Using MACE 0.3.16 and MACE-MPA-0, a series of runs was performed on Ba3Ti2SnO9 (P4/mmm) to locate the pressure at which its mean nearest-neighbour distance equals 2.1508 Å within 0.0020 Å. The setting may take the values 0, 4, 8 and 12 GPa and no others.

The value obtained at 0 GPa, the starting point, is 2.1824 Å.

The result up to this point is too high. Given that pressure usually brings the atoms closer together, the setting 8 GPa is taken next, and it gives 2.1509 Å.

This agrees with the target of 2.1508 Å within the tolerance, and the search ends after two runs.